**Matching a target volume per atom within crystals of space group R3m**

Search among 16 crystals of space group R3m for a volume per atom of 14.425 Å³ within 0.700 Å³, calculating one candidate at a time with MS2 in GPAW 26.7.0.

Candidates and their known mean atomic mass:

<table>
<tr><th>candidate</th><th>mean atomic mass (u)</th></tr>
<tr><td>GaBN2</td><td>27.1</td></tr>
<tr><td>Hg2TeSe</td><td>151.9</td></tr>
<tr><td>BeCdSeS</td><td>58.1</td></tr>
<tr><td>Cd2TeSe</td><td>107.8</td></tr>
<tr><td>CsClO3</td><td>43.3</td></tr>
<tr><td>KNbS3</td><td>45.6</td></tr>
<tr><td>RbClO3</td><td>33.8</td></tr>
<tr><td>NaCNO</td><td>16.3</td></tr>
<tr><td>KNbSe3</td><td>73.8</td></tr>
<tr><td>Zn2TeSe</td><td>84.3</td></tr>
<tr><td>ZnCdSeS</td><td>72.2</td></tr>
<tr><td>Ni2Cu3AgSn2</td><td>81.7</td></tr>
<tr><td>Ga2CS</td><td>45.9</td></tr>
<tr><td>Al2AsP</td><td>40.0</td></tr>
<tr><td>CuAgCl2</td><td>60.6</td></tr>
<tr><td>GaInP2</td><td>61.6</td></tr>
</table>

The choice is guided by earlier results for crystals of space group R3m: where the mean atomic mass is higher, the volume per atom is mostly larger.

1. The first candidate, CuAgCl2, gives 22.301 Å³.
2. To bring the result down, NaCNO was tried, having a lower mean atomic mass of 16.3 u. It gives 14.000 Å³.

It is within tolerance, so this is the crystal sought.